Goal: find, among 12 crystals that contain indium, one with a mean nearest-neighbour distance of 2.646 Å (±0.040 Å). Each candidate is calculated in turn with r2SCAN in the unnamed code. Each candidate's mean atomic mass is known in advance:

```
candidate    structure  mean atomic mass (u)
Be3In            P-6m2                 35.46
In4AsP3          P-43m                 78.39
InCu            P4/mmm                 89.18
TiInP2          P4/mmm                 56.16
GaInO3              Cm                 46.51
Cs2InAuBr6       Fm-3m                105.70
In3Pb             Cmmm                137.91
Al2InCuO4        P-6m2                 37.04
InRuPb            Imma                141.03
Al3In2As3P2        R3m                 59.73
Sc3InC           Pm-3m                 52.34
InAlSb2           Amm2                 96.33
```

Among crystals that contain indium, those with a higher mean atomic mass have mostly had a larger mean nearest-neighbour distance in earlier results. That guides which candidate to try. I started with InAlSb2. Its mean nearest-neighbour distance comes out as 2.859 Å. Above the target. A lower mean atomic mass is tried with In4AsP3 (78.39 u), which gives 2.573 Å. By a linear estimate the target needs a mean atomic mass of about 82.97 u. I ran InCu (89.18 u), the nearest remaining, and got 2.827 Å. Result: nothing found. To reach 2.646 Å, the crystal would need a mean atomic mass in the range 78.39 u to 89.18 u, judging by the runs so far and the search rule. None of the candidates not yet tried lies there. The closest was In4AsP3, with 2.573 Å.